The target is a band gap of 5.673 eV for NaLi3H4 (Pmmm), with a tolerance of 0.010 eV. The biaxial strain in the (100) plane is varied, and each setting is calculated with mBJ in VASP. The structures used here were relaxed with PBE before these calculations were made. Only the values -1.5, -0.75, 0, +0.75 and +1.5 % can be sampled in the calculations.

At 0 %, the first run gives 5.650 eV.

Too low so far. To find the direction, a second run is made at −0.75 %, giving 5.705 eV.

None of the available settings fits. The target of 5.673 eV lies between the results of the neighbouring settings −0.75 % and 0 %. Neither is close enough. The best is 0 %, which gives 5.650 eV. By a straight line, the target would be reached at about −0.31 %.